This entry records a search for the biaxial strain in the (110) plane at which MgCdCo4O8 (F-43m) attains a volume per atom of 10.10 Å³ to within 0.02 Å³, using PBE in VASP. Calculations for this entry are available only at -1.5, -0.75, 0, +0.75 and +1.5 %.

The search begins at +1.5 %, where the result is 10.42 Å³.

So far the result is too high. It is known that stretching a crystal usually gives it more volume, so 0 % is the natural next step, and it gives 10.26 Å³.

Taking a straight line through the previous two runs, the target falls at about -1.50 %, and the closest setting that can be used, -1.5 %, produces 10.10 Å³.

This result lies within the tolerance, and the search ends.